**Tuning the volume per atom of NiCuPdSn (F-43m) by pressure**

The task is to find the pressure at which NiCuPdSn (F-43m) has a volume per atom of 13.6 Å³, to within 0.1 Å³. The calculations use PBEsol in Quantum ESPRESSO. The calculations can be set up for the following settings and no others: 0, 2.5, 5 and 7.5 GPa.

The first run, at 5 GPa, gives 13.8 Å³.

So far the result is too high. We know that pressure lowers the volume per atom. This points to 7.5 GPa as the next setting, which gives 13.6 Å³. The value is close enough to the target, so the search ends after two runs.